## Finding the biaxial strain in the (10-10) plane at which Ti (hcp) has the required mean nearest-neighbour distance

Calculations with PBEsol in the unnamed code serve to determine the biaxial strain in the (10-10) plane at which Ti (hcp) reaches a mean nearest-neighbour distance of 2.801 Å, within 0.005 Å. Calculations can be carried out only at the following settings: -2.4, -1.2, 0, +1.2 and +2.4 %.

A first run at 0 % yields 2.841 Å. Physically, stretching a crystal usually moves its atoms apart. The value so far being too high, the next run uses -2.4 % and produces 2.764 Å. A straight line through the last two runs reaches the target at about -1.2 %. The nearest available setting is -1.2 %, which gives 2.804 Å. This is within the tolerance of the target, and the search ends.